Finding a crystal among crystals of space group P3m1 that has the wanted minimum direct gap

Which of these 8 crystals of space group P3m1 has a minimum direct gap of 0.736 eV, within 0.090 eV? The minimum direct gap is calculated with AM05 in VASP, one candidate at a time. For the structures, we relied on a prior relaxation with PBE. For each candidate, the mean atomic mass is already available:

```
candidate  mean atomic mass (u)
Si7SnC8                   25.71
TiSiC2                    24.99
Mg8SeS7                   31.11
Si7PbC8                   31.24
Si7GeC8                   22.83
Zn6SeS5                   52.63
AlIn2N3                   49.77
MgCd2O3                   49.52
```

Among crystals of space group P3m1, a higher mean atomic mass has mostly gone with a smaller minimum direct gap in earlier results, and the search uses that as a guide.

The search begins with TiSiC2, at 1.305 eV.

That is too high, so next comes a crystal with a higher mean atomic mass: Si7PbC8, at 31.24 u. It gives 0.835 eV.

Too high. We move to a higher mean atomic mass and try MgCd2O3 (49.52 u), which gives 0.323 eV.

No match this time. For the target (0.736 eV), the results and the selection rule point to a mean atomic mass somewhere between 31.24 u and 49.52 u, and none of the candidates left to try lies there. Closest so far: Si7PbC8, with 0.835 eV.